Calculations with PBE, performed in the unnamed plane-wave code, are used to determine the share of Al replaced by Ga at which Al4TeSeS2 (single layer) attains a lattice parameter a of 3.8095 Å, to within 0.0007 Å. The set of settings at which calculations were possible is limited to 0, 12.5, 62.5, 87.5 and 100 %.

Calculated at 0 %, the value is 3.7722 Å. A value that is too low at an extreme setting leaves only one direction open. Accordingly, 62.5 % was examined next, and it gave 3.8060 Å. The last step moved the value in the right direction but not far enough, so the next calculation goes further, to 87.5 %. It gives 3.8100 Å. This value meets the target of 3.8095 Å within the tolerance, so no further runs are required. An interpolation between the runs places the exact value of 3.8095 Å at approximately 84.4 %.